Here we want to know what pressure brings the elastic constant C13 of LuPO4 (I4_1/amd) to 130.80 GPa, within a tolerance of 4.00 GPa. Each step is a calculation with PET-OMAD-S using UPET 0.3.1. Keep in mind that runs can only be done at the following settings: 0, 3, 6 and 12 GPa.

Our first try is at 6 GPa, and it gives 119.80 GPa. The value is too low. To learn which way to move, we need a second point, so we run at 0 GPa and get 60.37 GPa.

This step went in the wrong direction. Turning around, we run at 12 GPa and get 130.95 GPa. We are now within the tolerance, which ends the search after three runs. For a finer answer, interpolation between the runs puts exactly 130.80 GPa at roughly 11.92 GPa.